### Determination of the pressure that gives HgSiO3 (C2/m) a specified lattice parameter b

To establish the pressure that gives HgSiO3 (C2/m) a lattice parameter b of 2.8243 Å, within 0.0020 Å, a series of PBE calculations is run in SIESTA. Calculations are available only at 0, 2, 4 and 6 GPa.

Initially, a run is made at 4 GPa. It returns 2.8128 Å. The value obtained so far is too low. Since pressure usually shortens the lattice parameters, the next setting is 2 GPa, which gives 2.8245 Å. With this result inside the tolerance, the search is complete after two runs. Interpolated between the calculated points, exactly 2.8243 Å would be attained at about 2.03 GPa.